## Effect of pressure on the lattice parameter c of CuBiAsCl (R3m)

The question is at which pressure the lattice parameter c of CuBiAsCl (R3m) reaches 23.85 Å, within 0.04 Å. We answer it with PBE+D3(BJ) calculations in Quantum ESPRESSO. For this question, the choice is limited to 0, 1, 2, 3 and 4 GPa, since those are the only settings at which runs are possible.

Run 1 is at 1 GPa and yields 24.09 Å. At this point the result is too high. It is known that pressure usually shortens the lattice parameters. Following that, the next run uses 3 GPa, and the value there is 23.70 Å. The last two runs suggest, by a straight line, a setting of about 2.2 GPa. At 2 GPa, the closest available, the result is 23.85 Å. This is acceptably close to the target of 23.85 Å, so the search is complete.